## Screening single layers that contain sulfur for a wanted electron affinity

We have 14 single layers that contain sulfur and want the one whose electron affinity is 2.801 eV, within 0.060 eV. Each candidate gets its own HSE06@PBE calculation in GPAW 26.7.0, one after another. All crystal structures had been relaxed with PBE+D3(BJ) before these calculations were run.

The earlier calculations give us the band gap of every candidate, as the table shows:

| candidate | band gap (eV) |
|---|---|
| ZrHfSeS3 | 1.71 |
| PtS2 | 2.67 |
| Hf3SeS5 | 1.84 |
| WMo3S8 | 2.41 |
| SnS2 | 2.38 |
| ZrHfSe3S | 1.37 |
| Bi4Te4SeS | 1.44 |
| Bi4Se3S3 | 1.47 |
| HgSbS3 | 2.17 |
| ZrSn3S8 | 1.76 |
| SnP2S6 | 2.24 |
| SiS2 | 4.39 |
| GeS2 | 2.55 |
| Ga3SeS2 | 3.10 |

So, going by earlier results for single layers that contain sulfur, a larger band gap mostly means a smaller electron affinity, and that is how the candidate is chosen. We start with Bi4Se3S3, and its electron affinity comes out as 4.935 eV. The result is too high, so a crystal with a larger band gap comes next: SiS2, with a band gap of 4.39 eV. It gives 2.811 eV. With that result, close to 2.801 eV, this crystal is the one the search was looking for.